At which strain along [010] under uniaxial stress does the mean nearest-neighbour distance of W2Mo2SeS7 (Pm) come to 2.4036 Å, within 0.0006 Å? This is determined below with PBE+D3(BJ) in VASP 6.6.1. The settings considered here are restricted to -3, -2, -1 and 0 %.

At 0 %, a value of 2.4109 Å is obtained. It is known that stretching a crystal usually moves its atoms apart. With the current value too high, the calculation was therefore repeated at -2 %, which yielded 2.4040 Å. The result is therefore sufficiently close to the target of 2.4036 Å, and no further runs were needed.